Finding the share of Cu replaced by Ag at which CuPSe (Pnma) reaches a chosen lattice parameter a

Using UPET with PET-OMat-S, several runs were made to find the share of Cu replaced by Ag at which CuPSe (Pnma) has a lattice parameter a of 11.5463 Å, allowing a difference of 0.0500 Å. Only a fixed set of settings is available for the runs, namely 0, 25, 50, 75 and 100 %.

The search starts at 50 %, where the result is 11.9126 Å. Because the result is too high and the direction is not yet known, a second run is made at 100 %. This gives 12.4743 Å.

Drawing a straight line through the last two results puts the target at about 17 %. The closest available setting is 25 %, and there the value is 11.7738 Å. From the last two runs, a straight line would reach the target near 1 %. Since the nearest available setting is 0 %, the next run uses it and gives 11.5537 Å. This meets the target of 11.5463 Å within the tolerance, and the search ends.